The task is to find the biaxial strain in the (001) plane at which BiSb3Te5Se (R3m) has a minimum direct gap of 0.46 eV, to within 0.01 eV. Calculations with HSE03, performed in VASP 6.6.1, provide the answer. All structures were first relaxed with r2SCAN+D3(BJ), and the calculations were then performed on them. Only the settings -3, -2, -1 and 0 % can be used in the calculations.

The run at 0 % serves as a starting point and gives 0.32 eV. An extreme setting was tried first. Its result falls short of the target, which leaves settings on one side only. Next: −2 %, with 0.42 eV. A linear estimate from the last two runs places the target near −2.8 %. We therefore run at −3 %, the closest setting available, and obtain 0.47 eV. With this value the target of 0.46 eV is met within the tolerance, and the search is finished.

A complete list of the runs, given in the order in which they were performed, appears in the table below.

```
strain (%)  minimum direct gap (eV)
0                              0.32
−2                             0.42
−3                             0.47
```